The task is to find the biaxial strain in the (001) plane that gives Al2InAsP2 (I-4m2) a mean nearest-neighbour distance of 2.406 Å within 0.002 Å. Each run is a GFN1-xTB calculation in tblite. Runs are restricted to the following settings: -3, -1.5, 0, +1.5 and +3 %.

The first run is at −3 % and gives 2.397 Å. So far the value is too low. The next setting follows from the fact that stretching a crystal usually moves its atoms apart, which points to 0 %. Its result is 2.415 Å. Linearly, the last two runs point to about −1.5 %. The nearest setting is −1.5 %, and the calculation there gives 2.406 Å. That is within the tolerance, so the search stops here.